**Maximum zone-centre phonon frequency without LO shift of C (single layer) as a function of biaxial strain in its plane**

Calculations with PET-OMat-S in UPET are used to determine the biaxial strain in its plane at which C (single layer) has a maximum zone-centre phonon frequency without LO shift of 1374.40 cm⁻¹, within 9.00 cm⁻¹. Calculations are available only at 0, +0.8, +1.6 and +3.2 %, so the question can be answered only for these settings.

A first calculation is made at +1.6 % and gives 1459.80 cm⁻¹. With the result above the target and no direction yet known, a second run at 0 % is needed. It gives 1553.95 cm⁻¹. From a straight line through the latest two points, the target is expected at about +3.05 %. The next run therefore uses +3.2 %, the closest available setting, and yields 1369.96 cm⁻¹. That value is acceptable, and the search is complete.

All calculations made in the course of the search appear in the following table, in chronological order.

| strain (%) | max. phonon at Γ, no LO shift (cm⁻¹) |
|---|---|
| 1.6 | 1459.80 |
| 0 | 1553.95 |
| 3.2 | 1369.96 |